**Reaching a set density in Ag (hcp) by adjusting the biaxial strain in the (0001) plane**

At which biaxial strain in the (0001) plane does the density of Ag (hcp) come to 10.19 g/cm³, within 0.01 g/cm³? Calculations with PET-MAD-S 1.6 in UPET answer this. At present, the runs are limited to -0.5, 0, +0.5 and +1 %.

A first calculation at 0 % yields 10.25 g/cm³. The value so far is too high. Since stretching a crystal usually lowers its density, the next run uses +0.5 %, which gives 10.19 g/cm³. Since this lies within the tolerance of the target, no further runs are needed.